One candidate at a time, calculations with SevenNet-l3i5 in SevenNet 0.13.0 determine the mean nearest-neighbour distance until one of 9 crystals of three elements gives 2.10 Å within 0.03 Å.

The candidates and their known mean atomic masses are as follows.

| candidate | structure | mean atomic mass (u) |
|---|---|---|
| Zr2Al3C4 | P6_3/mmc | 34.60 |
| TiAl2Ni | P3m1 | 40.13 |
| TaVN2 | Pmm2 | 64.98 |
| MgZnSe2 | R3m | 61.91 |
| ScHf4N5 | I4/m | 82.90 |
| Ta3SbSe10 | Pmm2 | 103.88 |
| AlFeO3 | R-3 | 26.16 |
| CaY6Ag | P-6m2 | 85.17 |
| Au12Sn3Sb | Fmm2 | 177.60 |

For crystals of three elements, earlier results link a higher mean atomic mass to a larger mean nearest-neighbour distance in most cases. The choice of the next candidate follows this trend.

A calculation for TiAl2Ni, the first candidate, gives a mean nearest-neighbour distance of 2.57 Å.

Since the value lies above the target, the search picks AlFeO3, whose mean atomic mass of 26.16 u is lower. It gives 1.91 Å.

A linear estimate from the last two results places the target near a mean atomic mass of 30.18 u. The closest candidate left is Zr2Al3C4, at 34.60 u, which yields 2.12 Å.

The search ends here, after three runs, with this crystal as the answer.